Selecting from mercury-doped crystals by change in volume per atom

Among 17 mercury-doped crystals, a crystal with a change in volume per atom of 4.053 %, within 0.200 %, is sought. Candidates are calculated one after another with PBEsol, using Quantum ESPRESSO.

For each candidate, the distance to the site's neighbours has already been calculated. The values are as follows.

```
candidate  crystal structure                                                               defect  mean distance to neighbours (Å)
Li2ZrTeO6                 R3                                           Hg-doped, cell of 40 atoms                             2.15
In2Au           antifluorite                                           Hg-doped, cell of 24 atoms                             2.92
AlGaIn3P5                R3m                                           Hg-doped, cell of 40 atoms                             2.54
AlInS3                   R32                                           Hg-doped, cell of 30 atoms                             2.86
AlGaIn2N4                I-4                                           Hg-doped, cell of 32 atoms                             2.23
CdO                rock salt                                           Hg-doped, cell of 32 atoms                             2.40
Al2GaP3                 P3m1                                           Hg-doped, cell of 24 atoms                             2.50
Cd2TeSe                  R3m                                           Hg-doped, cell of 28 atoms                             2.75
In2S3                   R-3c                                           Hg-doped, cell of 30 atoms                             2.68
Ga2CdGeN4                I-4  Hg-doped, +1.5% biaxial strain in the (001) plane, cell of 32 atoms                             2.24
KMgF3       cubic perovskite                                           Hg-doped, cell of 35 atoms                             2.85
AuPd                    R-3m                                           Hg-doped, cell of 32 atoms                             2.83
BaCd11              I4_1/amd                                           Hg-doped, cell of 24 atoms                             3.18
LaIn5Rh               P4/mmm                                           Hg-doped, cell of 28 atoms                             3.28
MgCuSb          half-Heusler                                           Hg-doped, cell of 24 atoms                             2.83
Al2GaP2N                P3m1                                           Hg-doped, cell of 24 atoms                             2.44
BN                  wurtzite                                           Hg-doped, cell of 36 atoms                             2.00
```

The choice of the next candidate is guided by earlier results for mercury-doped crystals, in which a larger distance to the site's neighbours is mostly accompanied by a smaller change in volume per atom. The first candidate is Hg-doped BaCd11, with a calculated change in volume per atom of 0.117 %. Because the result lies below the target, the choice falls on a crystal with a smaller distance to the site's neighbours, namely Hg-doped Al2GaP3 (2.50 Å). The calculated value is 1.440 %. As the value is too low, a candidate with a smaller distance to the site's neighbours is selected, namely Hg-doped BN, with 2.00 Å. Its result is 7.977 %. The straight line defined by the two most recent results reaches the target at a distance to the site's neighbours near 2.30 Å. Accordingly, Hg-doped Ga2CdGeN4 is calculated next, its distance to the site's neighbours of 2.24 Å being the closest among those left. The result is 0.310 %. Joining the last two results by a straight line places the target near a distance to the site's neighbours of 2.12 Å. Among the candidates left, Hg-doped Li2ZrTeO6 (2.15 Å) is the closest, and its calculation yields 4.192 %. With this result inside the tolerance, the search identifies this crystal as the one sought.